**Data on Si7Ge (C2/m): biaxial strain in the (010) plane and the resulting mean nearest-neighbour distance**

The mean nearest-neighbour distance of Si7Ge (C2/m) is to be brought to 2.3396 Å, within 0.0020 Å, by adjusting the biaxial strain in the (010) plane. Each setting is calculated with Tersoff using LAMMPS. Calculations are available only at the following settings: -1.5, -0.75, 0, +0.75 and +1.5 %.

A first calculation at 0 % gives 2.3563 Å. Because stretching a crystal usually moves its atoms apart, a value that is too high points the search towards -0.75 %, where the result is 2.3460 Å.

A straight line through the last two runs reaches the target at about -1.22 %. The nearest available setting is -1.5 %, which gives 2.3350 Å. Between the adjacent settings -1.5 % and -0.75 % the result passes through the target of 2.3396 Å, but neither value is within the tolerance, so no setting is found. Of the two, -1.5 % comes closest, at 2.3350 Å. By linear interpolation the target corresponds to approximately -1.19 %.